The aim is to find, among 12 crystals that contain aluminium, a crystal whose longitudinal speed of sound is 5.6 km/s within 0.1 km/s. Each candidate is calculated in turn with PBEsol in the unnamed code.

Below, each candidate is listed with its known mean atomic mass.

```
candidate,mean atomic mass (u)
Mg2AlAgSe4 (I-42m),62.42
MnAlFeNi (F-43m),49.11
Y2Sc4AlGaN8 (Cmmm),35.40
AlMo3 (Immm),78.71
AlGa2Sb3 (I-4m2),88.62
ScAl2InN4 (P-42m),33.72
Al5InSb6 (Pmm2),81.69
Al2CuPt (P4/mmm),78.15
Al2GaIn2As5 (R3m),72.79
Sr2Al3Ge3PbH3 (R3),57.02
AlCuRu2 (I-4m2),73.17
ScAl2InO6 (Cm),30.97
```

The choice of candidates is guided by earlier results for crystals that contain aluminium. In these, the longitudinal speed of sound is mostly lower when the mean atomic mass is higher.

Candidate 1 is AlMo3. Its longitudinal speed of sound is 6.5 km/s. Since the value is too high, AlGa2Sb3 is taken next for its higher mean atomic mass of 88.62 u. The result is 4.3 km/s. A linear estimate from the last two results places the target near a mean atomic mass of 82.76 u. The closest remaining candidate is Al5InSb6, at 81.69 u, which gives 4.4 km/s. By the search rule and the results so far, the wanted crystal should have a mean atomic mass from 78.71 u to 81.69 u. Among the untried candidates, none has a mean atomic mass in this range. The search therefore ends here. The closest result is 6.5 km/s, obtained for AlMo3.